## Al2GaN3 (P3m1) and its density: a scan of biaxial strain in the (10-10) plane

The density of Al2GaN3 (P3m1) is calculated at several values of biaxial strain in the (10-10) plane with PBE in CP2K 2026.2, until it reaches 4.11 g/cm³ to within 0.01 g/cm³. Results can only be obtained for -0.75, 0, +0.75 and +1.5 %.

The search begins at 0 %, which gives 4.16 g/cm³. At this stage the result is too high. It is known that stretching a crystal usually lowers its density, so the search moved to +0.75 %, which gave 4.11 g/cm³. As this is within the tolerance around the target, the search ends.